Matching a wanted band gap among crystals of space group P2

Which of 8 crystals of space group P2 has a band gap of 2.095 eV, within 0.100 eV? To find out, the band gap is calculated with rSCAN in VASP, one candidate at a time.

The following table lists the known mean atomic mass of each candidate.

```
candidate	mean atomic mass (u)
MgZnTe2O8	39.41
GeSn3O8	46.40
MgZnMo2O8	34.13
ScTa2AlO8	46.82
MgZnW2O8	48.78
YScTa2O8	51.98
LuScTa2O8	59.15
LaScTa2O8	56.15
```

A pattern from earlier results for crystals of space group P2 helps here: those whose mean atomic mass is higher mostly have a band gap that is larger.

Calculated first, MgZnW2O8 yields a band gap of 3.415 eV. The result is too high. Aiming lower, we pick a candidate with a lower mean atomic mass, namely MgZnTe2O8 with 39.41 u, and obtain 2.056 eV. This is the crystal the search was looking for, found after two runs.